**Finding the biaxial strain in the (0001) plane that gives ZrHf2VSe8 (P-3m1) a chosen maximum atomic spin moment**

For ZrHf2VSe8 (P-3m1), a maximum atomic spin moment of 1.163 μB is targeted, with a tolerance of 0.008 μB. The biaxial strain in the (0001) plane is varied, and each setting is calculated with PBE+D3(BJ) in the unnamed plane-wave code. The calculations are available only at the following settings: -2, -1, 0, +1 and +2 %.

A first calculation is made at 0 %. It yields 1.232 μB. The result lies above the target. To find the direction, a second run follows at -1 %, giving 1.195 μB.

A linear estimate from the last two results points to about -1.9 %. The run at -2 %, the closest available setting, gives 1.161 μB. This value is within the tolerance. The search ends after three runs.

All runs are collected in the following table. They appear in the order in which they were carried out.

```
strain (%)  max. spin moment of an atom (μB)
0                                      1.232
-1                                     1.195
-2                                     1.161
```